# Selecting a crystal by volume per atom from crystals that contain indium

Among 11 crystals that contain indium, we look for one whose volume per atom equals 10.346 Å³, within 0.700 Å³, calculating one candidate after another with PBE+D3(BJ) in VASP.

The following table gives the mean atomic mass of the candidates, known before the search.

| candidate | mean atomic mass (u) |
|---|---|
| In4Te3S3 (R3m) | 93.8 |
| Ga2In2TeSeS2 (P3) | 80.0 |
| InBrO (Pmmn) | 70.2 |
| In3B5N8 (Imm2) | 31.9 |
| GaIn3Se3S (P3m1) | 85.4 |
| InSbTeSe2 (Cm) | 104.4 |
| InBSbAs (R3m) | 80.6 |
| In2PBr (Pmn2_1) | 85.1 |
| InB5N6 (P3m1) | 21.1 |
| InN (P-6m2) | 64.4 |
| AlInBiSb (Pmm2) | 118.1 |

Earlier results for crystals that contain indium show that those with a higher mean atomic mass mostly have a larger volume per atom. This guides the choice of the next candidate.

The search begins with InBrO. Its volume per atom comes out at 21.710 Å³. To bring the result down toward the target, we choose a lower mean atomic mass: InB5N6 with 21.1 u, giving 10.655 Å³. This crystal matches the target of 10.346 Å³, so no further candidate is needed.